This brief searches 13 crystals of space group P6_3/mmc for a maximum zone-centre phonon frequency without LO shift of 341.5 cm⁻¹ within 20.0 cm⁻¹. Candidates are calculated one by one with PBEsol in the unnamed code. The table sets out the volume per atom of every candidate, as known from earlier calculations.

```
candidate  volume per atom (Å³)
GaInSe3                    24.6
GaInS3                     20.9
Al3Rh                      15.1
Pt2Bi3                     24.5
GaInO3                     11.5
BaPdS3                     22.1
LiGaAs                     16.9
Nb2RuC                     13.5
Nb2AlN                     13.7
Ti4SiC3                    11.3
Ti2SiN                     12.0
NbNi3                      11.9
Sc2Si                      18.4
```

Among crystals of space group P6_3/mmc, a larger volume per atom has mostly gone with a lower maximum zone-centre phonon frequency without LO shift in earlier results. The choice follows this.

A first calculation, for Ti4SiC3, gives 707.6 cm⁻¹. Too high, so the search moves to a larger volume per atom and takes GaInS3, with 20.9 Å³. The result is 369.1 cm⁻¹. A linear estimate from the last two results places the target near a volume per atom of 21.7 Å³. The closest remaining candidate is BaPdS3, at 22.1 Å³, which gives 338.8 cm⁻¹. Target met: BaPdS3 gives 338.8 cm⁻¹, after three runs in all.